Target: a band gap of 2.07 eV, within 0.07 eV. Candidates: 8 crystals of space group P-43m. Method: PBEsol in VASP 6.6.1, one candidate at a time.

The following table gives the known formation energy of the candidates. All values are from earlier calculations.

| candidate | formation energy (eV/atom) |
|---|---|
| NbCu3Te4 | -0.2508 |
| In3BP4 | -0.0604 |
| Si5C3 | 0.1556 |
| Mg3ZnTe4 | -0.7029 |
| Cu4HN | 0.3331 |
| Li4Mg4As3P | -0.7430 |
| Mg4Te3Se | -0.9078 |
| Nb4Ge3C | 0.6092 |

The choice follows a trend seen in earlier results for crystals of space group P-43m. When the formation energy is higher, the band gap is mostly smaller. The first candidate is Si5C3. Its band gap comes out as 0.00 eV. This is too low. So a crystal with a lower formation energy is next: Mg4Te3Se, with -0.9078 eV/atom. It gives 2.05 eV. This is the one that was looked for. The search stops after two runs.